We looked for the strain along [001] under uniaxial stress at which the density of Fe2CoPt (Amm2) comes to 11.817 g/cm³, allowing a tolerance of 0.008 g/cm³. Each run used MACE-MPA-0 in MACE 0.3.16. Calculations are available only at the following settings: -1.5, 0, +1.5 and +3 %.

A first calculation at +1.5 % yields 11.710 g/cm³.

The value so far is too low. Since stretching a crystal usually lowers its density, the next setting to try is -1.5 %, which gives 11.812 g/cm³.

That is close enough to the target of 11.817 g/cm³, and the search ends.